# A chosen density for SiGeSn (Imm2), reached by varying the biaxial strain in the (100) plane

At which biaxial strain in the (100) plane does the density of SiGeSn (Imm2) reach 4.54 g/cm³, within 0.01 g/cm³? Calculations with PBE in CP2K should answer this. Calculations can be done at -1.6, -0.8, 0, +0.8 and +1.6 % and at no other setting.

The first run, at 0 %, gives 4.59 g/cm³. The value so far is too high. Since stretching a crystal usually lowers its density, the next setting to try is +0.8 %. It gives 4.54 g/cm³. This meets the target, and we stop.